Goal: among 12 crystals of three elements, find one with a mean nearest-neighbour distance of 2.5690 Å (tolerance 0.0100 Å). Each candidate is calculated separately in GPAW 26.7.0 at the PBE level.

Known mean atomic masses of the candidates:

```
candidate  structure  mean atomic mass (u)
MoSiAs        P4/nmm                    66
GaAlAs2         P3m1                    62
HfFe6Si6      P6/mmm                    52
AuPdSn8         C222                   125
Cd2TeSe        P-4m2                   108
Cd2PbF6       I4/mmm                    61
LiScS2          R-3m                    29
HfRuC          P-62m                    97
Ta3NbGe4        Pmmm                   116
Al3GaP4        P-43m                    34
CoCO3           R-3c                    24
Cd2TeS         P-4m2                    96
```

Earlier results for crystals of three elements show that those with a higher mean atomic mass mostly have a larger mean nearest-neighbour distance. This guides the choice. Beginning with Cd2PbF6 gives 2.4126 Å. To bring the value up, MoSiAs is chosen (mean atomic mass 66 u, higher). Result: 2.5737 Å. That matches. Search done after two runs.